The aim is to find the share of Se replaced by Te for which GeSnSe2 (Pmn2_1) has a volume per atom of 27.932 Å³, to within 0.200 Å³. Calculations with rev-vdW-DF2, carried out in VASP 6.6.1, serve this purpose. For this purpose, computations are limited to the values 0, 25, 50, 75 and 100 %.

The search begins at 25 %, where the result is 26.509 Å³.

As the value is too low and the direction of change is not yet known, a second run at 0 % is performed, with a result of 25.330 Å³.

The last two runs, joined by a straight line, indicate the target at roughly 55 %. The closest setting that can be used is 50 %, where the result is 27.920 Å³.

With this result the target of 27.932 Å³ is met within the tolerance, and the search is complete.